**Which biaxial strain in the (100) plane gives Na2PtH4 (I4/mmm) the wanted density**

Search over the biaxial strain in the (100) plane for Na2PtH4 (I4/mmm), target density 4.55 g/cm³, tolerance 0.02 g/cm³. Method PBEsol, program VASP 6.6.1. Only the following settings are open for runs: -3, -1.5, 0, +1.5 and +3 %.

Initial setting +1.5 %. Result: 4.44 g/cm³. The value is too low. Stretching a crystal usually lowers its density, so the search moves to -1.5 %, which gives 4.65 g/cm³. From a linear estimate through the last two points, the target lies at about -0.1 %. The nearest setting available is 0 %, which gives 4.55 g/cm³. That meets the target 4.55 g/cm³ within tolerance. Search stopped after three runs.

Each of the runs above appears in the following table, earliest first.

| strain (%) | density (g/cm³) |
|---|---|
| 1.5 | 4.44 |
| -1.5 | 4.65 |
| 0 | 4.55 |